At which strain along a shortest lattice vector under uniaxial stress does the band gap of As2Se3 (single layer) reach 0.565 eV, within 0.010 eV? This section answers the question with LDA calculations in Quantum ESPRESSO 7.5. Calculations are available only at -2.4, -1.2, 0, +1.2 and +2.4 %.

A first calculation at 0 % yields 0.711 eV. The result lies above the target. To find out which way to move, a second run is made at +1.2 %, giving 0.637 eV. A straight line through the last two runs reaches the target at about +2.4 %. The nearest available setting is +2.4 %, which gives 0.561 eV. This satisfies the tolerance around the target 0.565 eV, and the search concludes after three runs.

For reference, the runs described above are listed below in the sequence in which they were made.

<table>
<tr><th>strain (%)</th><th>band gap (eV)</th></tr>
<tr><td>0</td><td>0.711</td></tr>
<tr><td>1.2</td><td>0.637</td></tr>
<tr><td>2.4</td><td>0.561</td></tr>
</table>